Task: which of 13 films with (100) faces has an ionisation energy of 4.806 eV, within 0.100 eV? We calculate the ionisation energy with PBE in the unnamed code, one candidate at a time.

We already know the band gap of every candidate from earlier calculations:

<table>
<tr><th>candidate</th><th>crystal structure</th><th>film</th><th>band gap (eV)</th></tr>
<tr><td>YTiO3(100)</td><td>Pnma</td><td>5.7 Å</td><td>0.3</td></tr>
<tr><td>TiWO5(100)</td><td>Pmn2_1</td><td>5.7 Å</td><td>1.9</td></tr>
<tr><td>La4S3N2(100)</td><td>Pnnm</td><td>10.2 Å</td><td>1.1</td></tr>
<tr><td>LiLaTiO4(100)</td><td>P4/nmm</td><td>5.6 Å</td><td>1.9</td></tr>
<tr><td>B2Te5(100)</td><td>I4/m</td><td>12.0 Å</td><td>0.6</td></tr>
<tr><td>HfGeO4(100)</td><td>Cmmm</td><td>13.2 Å</td><td>1.1</td></tr>
<tr><td>GaCuS2(100)</td><td>Pmn2_1</td><td>5.7 Å</td><td>1.0</td></tr>
<tr><td>CuAgAs2S2(100)</td><td>Pmn2_1</td><td>5.8 Å</td><td>1.1</td></tr>
<tr><td>AlIn2As2N(100)</td><td>Imm2</td><td>7.7 Å</td><td>0.2</td></tr>
<tr><td>VMnO4(100)</td><td>Pmn2_1</td><td>5.7 Å</td><td>0.4</td></tr>
<tr><td>Li2GeO3(100)</td><td>Cmc2_1</td><td>9.7 Å</td><td>3.7</td></tr>
<tr><td>HfWO4(100)</td><td>Pmn2_1</td><td>6.1 Å</td><td>0.3</td></tr>
<tr><td>AlGa4P5(100)</td><td>Imm2</td><td>3.9 Å</td><td>2.0</td></tr>
</table>

We use a trend from earlier results. In films with (100) faces, a larger band gap usually comes with a higher ionisation energy.

The search begins with B2Te5(100), which gives 5.055 eV. The result is too high. Next comes a crystal with a smaller band gap. We take VMnO4(100) (0.4 eV) and get 5.822 eV. Against the rule of thumb, VMnO4(100) moves us away from the target. The band gap is clearly not all that counts. The search continues. With the result above the target, we turn to a smaller band gap. The candidate AlIn2As2N(100) has a band gap of 0.2 eV and gives 4.780 eV. This value is close enough to 4.806 eV. We have found our crystal.